I need the biaxial strain in the (001) plane at which Si5GeN8 (Pm) has an in-plane stress of -7.433 GPa, with a tolerance of 0.700 GPa. To find it I ran PBEsol calculations in VASP at several settings. The settings open to me are -1.6, -0.8, +0.8 and +1.6 %. Nothing in between can be run.

The first run, at -0.8 %, gives -3.535 GPa. Status: the value is too high. From physics, more stretching needs more tensile stress. I therefore ran -1.6 % next, which returned -7.254 GPa. This is close enough to the target of -7.433 GPa, and the search ends after two runs.